The biaxial strain in the (0001) plane at which Al4Se3S (P3m1) reaches a target in-plane stress

We determine the biaxial strain in the (0001) plane at which Al4Se3S (P3m1) has an in-plane stress of 3.164 GPa. The tolerance is 0.400 GPa. Calculations use revPBE+D3(BJ) as implemented in GPAW 26.7.0. Calculations are available only at -3, -1.5, +1.5 and +3 %.

The initial setting is −1.5 %. It yields −1.938 GPa.

The result to date is too low. The next step follows from the fact that more stretching needs more tensile stress. Setting +3 % gives 3.280 GPa. The search is complete after two runs, as this result lies within the tolerance.